PBEsol calculations in VASP are used to find the biaxial strain in the (001) plane that gives Ga6Sb2As3P (P1) a mean nearest-neighbour distance of 2.48 Å. A result within 0.01 Å counts as a match. Runs are available only at -1.5, 0, +1.5 and +3 %.

First run: 2.44 Å at 0 %.

The value so far is too low. It is known that stretching a crystal usually moves its atoms apart. The next setting is therefore +3 %. It gives 2.48 Å.

This lies close enough to the target of 2.48 Å. The search stops after two runs.